# Search over share of Sr replaced by Pb for a chosen Debye temperature of SrSe (rock salt)

Using PBEsol in Quantum ESPRESSO 7.5, I searched for the share of Sr replaced by Pb at which SrSe (rock salt) has a Debye temperature of 219.22 K, to within 3.00 K. The available runs cover 0, 25, 50, 75 and 100 % and nothing in between.

The first run, at 25 %, gives 238.76 K. The result lies above the target. I do not yet know which way to go, so I try 75 %, which gives 207.82 K.

Drawing a straight line through the last two results puts the target at about 57 %. At 50 %, the nearest setting I can use, the result is 218.95 K. This lies close enough to the target of 219.22 K, and I stopped after three runs.